Calculations with GPAW 26.7.0 at the PBE0@PBE level are employed to determine the biaxial strain in the (001) plane at which the band gap of LiF (rock salt) equals 12.36 eV within 0.02 eV. Structural relaxation preceded the calculations and was performed with PBEsol. Calculations are available only at -1.6, -0.8, 0, +0.8 and +1.6 %, so the answer has to be drawn from these settings.

The search begins at +0.8 %, where the result is 12.18 eV. The first value undershoots, and to learn which way to proceed a run at 0 % is added, which gives 12.29 eV. Linear estimation from the two most recent results places the target near −0.51 %. The closest setting on offer is −0.8 %, where the result is 12.37 eV. The search is complete after three runs: −0.8 % gives 12.37 eV, which meets the target.

Each of the calculations discussed above is listed in the table that follows, in the order in which it was run.

```
strain (%)	band gap (eV)
0.8	12.18
0	12.29
-0.8	12.37
```